# Reaching a target density in Ti2Ta5Ru7 (P4/mmm) by adjusting the biaxial strain in the (001) plane

The target is a density of 13.07 g/cm³ for Ti2Ta5Ru7 (P4/mmm), with a tolerance of 0.01 g/cm³. Runs with PET-OMat-S in UPET 0.3.1 are made at different values of the biaxial strain in the (001) plane until it is met. Calculations are available only at -0.75, 0, +0.75 and +1.5 %.

At +1.5 %, the first calculation gives 12.86 g/cm³.

The value so far is too low. It is known that stretching a crystal usually lowers its density. The next run therefore uses +0.75 %, which gives 12.92 g/cm³.

A linear estimate based on the two most recent runs gives about -1.12 %. The nearest setting available is -0.75 %, and the result there is 13.07 g/cm³.

With this value the target is reached within the tolerance. The search is complete.